# Tuning the mean nearest-neighbour distance of Al3Ga3As2PN3 (P31m) by biaxial strain in the (0001) plane

Question: at which biaxial strain in the (0001) plane does the mean nearest-neighbour distance of Al3Ga3As2PN3 (P31m) reach 2.0416 Å, within 0.0010 Å? Calculations with r2SCAN in VASP answer it. The set of possible settings is fixed. It consists of -3.6, -2.4, -1.2 and 0 %.

At 0 %, the first run gives 2.0502 Å. Because stretching a crystal usually moves its atoms apart and the current value is too high, the next setting to try is -1.2 %. This yields 2.0422 Å. The target was 2.0416 Å. This result is within the tolerance, so the search ends.